The task: find the strain along [0001] under uniaxial stress at which Ta2NbC3 (P-6m2) has a density of 10.34 g/cm³, within 0.01 g/cm³. We calculate with r2SCAN in VASP. The answer has to come from a fixed set of settings, because runs are possible only at -3, -2, -1 and 0 %.

We begin at -3 %, which gives 10.53 g/cm³. So far the result is too high. We know that stretching a crystal usually lowers its density. This points us to -2 %, and the run there gives 10.46 g/cm³. The last two runs, joined by a straight line, put the target at about -0.3 %. We take 0 % as the nearest setting and find 10.35 g/cm³. With this value inside the tolerance, the search is complete after three runs.